This search addresses the biaxial strain in the (001) plane at which TiGa (P4/mmm) attains a density of 6.23 g/cm³ (tolerance 0.02 g/cm³), using UPET at the PET-MAD-S 1.6 level. Only the settings -2.4, -1.2, 0, +1.2 and +2.4 % were accessible to the calculations.

An initial run at 0 % yields 6.31 g/cm³. +2.4 % was tried next, because the value so far was too high and stretching a crystal usually lowers its density. It gave 6.13 g/cm³. From a straight line through the two most recent results, the target is expected at about +1.1 %. At +1.2 %, the nearest available setting, 6.22 g/cm³ is obtained. The target of 6.23 g/cm³ is thus met within the tolerance, and no further runs were required.